**Finding the biaxial strain in the (0001) plane that gives AlGa2N3 (P3m1) the wanted volume per atom**

This entry tracks the search for the biaxial strain in the (0001) plane that brings the volume per atom of AlGa2N3 (P3m1) to 11.13 Å³, within 0.04 Å³, using PET-MAD-S 1.6 calculations in UPET. Keep in mind that results exist only at 0, +1, +2 and +3 %.

Starting at 0 %, we get 11.06 Å³.

So far the result is too low. We know that stretching a crystal usually gives it more volume, so the search moves to +2 %. That run gives 11.42 Å³.

The target lies between the results at 0 % and +2 %, so the next run is at +1 %, in between. It gives 11.24 Å³.

Between the neighbouring settings 0 % and +1 % the result passes the target of 11.13 Å³, but both miss it by more than the tolerance. So no setting fits. The closest one is 0 %, with 11.06 Å³, and a straight line between the two results crosses the target at about +0.4 %.